# Picking out one of the crystals that contain iridium by its maximum zone-centre phonon frequency without LO shift

This search asks which of 13 crystals that contain iridium reaches a maximum zone-centre phonon frequency without LO shift of 189.4 cm⁻¹, within 8.0 cm⁻¹. We use MACE-MPA-0 in MACE and calculate one candidate at a time. We begin with what earlier calculations tell us: the mean nearest-neighbour distance of every candidate, shown in the table below.

```
candidate   structure  mean nearest-neighbour distance (Å)
PtIrWMo          Pmm2                               2.7401
NbIr2Mo5        P-4m2                               2.5577
Co5IrW2          Amm2                               2.5201
FeCoIr6        P4/mmm                               2.6941
PtIr7SiGe7         Cm                               2.4713
IrSnO4         I4_1md                               2.0263
Al3NiPtIr        P4mm                               2.5632
PtIrRu2Si4         Pm                               2.4311
PtIrSiGe       Pmn2_1                               2.4626
NbCoIrRu         Pmmm                               2.6942
TiAlIr           I4mm                               2.6434
Fe4NiPtIr2       C2/m                               2.6030
TaIr6SiGe         P-6                               2.5875
```

A useful guide here comes from earlier results for crystals that contain iridium. In these, a larger mean nearest-neighbour distance is mostly found together with a lower maximum zone-centre phonon frequency without LO shift, and we chose candidates accordingly.

We start with TaIr6SiGe. Its maximum zone-centre phonon frequency without LO shift is 259.9 cm⁻¹. This is too high, so we next take a crystal with a larger mean nearest-neighbour distance: FeCoIr6, whose mean nearest-neighbour distance is 2.6941 Å. It gives 210.9 cm⁻¹. That lies above the target, so we move to PtIrWMo, which has a larger mean nearest-neighbour distance of 2.7401 Å. The calculation gives 184.2 cm⁻¹. With this result the crystal meets the requirement, and the search stops.